SnF2 (P4_12_12): setting the density by strain along [001] under uniaxial stress

At which strain along [001] under uniaxial stress does SnF2 (P4_12_12) reach a density of 4.976 g/cm³, to within 0.008 g/cm³? This is settled by PBEsol calculations run in VASP. Only 0, +1.5, +3 and +4.5 % are available as settings for the runs.

Run 1, at 0 %, comes out at 4.990 g/cm³. With the value too high and the fact that stretching a crystal usually lowers its density, +3 % is the next setting to run. It yields 4.911 g/cm³. With the target between the results at 0 % and +3 %, a point in between, +1.5 %, comes next, yielding 4.951 g/cm³. Closing this search with no hit. Best result is 4.990 g/cm³ from 0 %. The target, 4.976 g/cm³, falls between the results for the adjacent settings 0 % and +1.5 %, and a straight line between them would reach it near +0.5 %.